The aim is to identify, from 15 films that contain fluorine, a crystal whose ionisation energy equals 6.6 eV with a tolerance of 0.2 eV. Candidates are calculated one after another with HSE06@PBE in GPAW. The geometries used here were obtained from earlier relaxations with PBEsol.

Previously computed values of the band gap are collected for all candidates in the following table.

```
candidate        crystal structure                              film  band gap (eV)
Li2PtF6(001)              P4_2/mnm                             4.6 Å           4.67
BaIF(100)                   P4/nmm                             4.6 Å           5.02
SnF2(111)                 fluorite                            10.0 Å           4.14
LuF3(10-10)                  P-3m1                             9.9 Å           9.52
LiAgF4(001)                 P2_1/c                             8.1 Å           3.26
CaHfO2F2(11-20)                R3m                             3.7 Å           5.77
ZnF2(110)                   rutile                            13.3 Å           5.53
KSbF6(001)                   Fm-3m                             4.5 Å           7.95
LiAuF6(10-10)                  R-3                             5.8 Å           2.88
Li2HfF6(10-10)               P-31m                             8.6 Å           9.69
AgHF2(11-20)                  R-3m                             3.7 Å           4.51
SrCaF4(110)                      –            8 Å, Ca at the surface           7.65
MgF2(100)                   rutile                             6.9 Å           8.70
Na4H3F(110)                 P4/mmm                             7.1 Å           4.30
Si3F(0001)                       –  10 Å, H-capped, F at the surface           1.31
```

The choice of candidates is guided by the observation, from earlier results for films that contain fluorine, that a larger band gap tends to coincide with a higher ionisation energy. We begin with ZnF2(110), for which the ionisation energy is 10.3 eV. Since the result lies above the target, the next candidate should have a smaller band gap. The choice is LiAuF6(10-10) (2.88 eV), giving 9.8 eV. With the value too high, a smaller band gap is sought, and Si3F(0001) (1.31 eV) is selected. It returns 6.6 eV. This crystal thus satisfies the target, and the search ends after three runs in total.